# Finding the pressure that gives AlCoAg2 (P4/mmm) a desired mean nearest-neighbour distance

The question here is at which pressure the mean nearest-neighbour distance of AlCoAg2 (P4/mmm) reaches 2.6643 Å, within 0.0020 Å. Calculations with PET-OMAD-S in UPET are used to answer it. Calculations are available only at the following settings: 0, 2, 4 and 6 GPa.

The first run, at 2 GPa, gives 2.6543 Å.

The value so far is too low. Since pressure usually brings the atoms closer together, the next setting to try is 0 GPa, which gives 2.6656 Å.

This is close enough to 2.6643 Å to end the search, which took two runs in total.

An interpolation between the runs places the exact value of 2.6643 Å at roughly 0.23 GPa.